For CdTe (zinc blende), the minimum direct gap depends on pressure. The aim is a value of 0.803 eV, within 0.010 eV. The calculations are done with PBE in GPAW. A separate method was used for the structures. They were relaxed with r2SCAN first. The settings at which a calculation may be performed are restricted to 0, 1.5, 3 and 4.5 GPa.

The first result is 0.696 eV. It comes from the run at 0 GPa. The first value was too low. It came from a setting at the end of the range. Every other setting lies on the same side. We try 3 GPa and get 0.890 eV. A linear estimate puts the target near 1.7 GPa. The nearest setting available is 1.5 GPa. There the result is 0.799 eV. This result is within the tolerance. In total the search used three runs.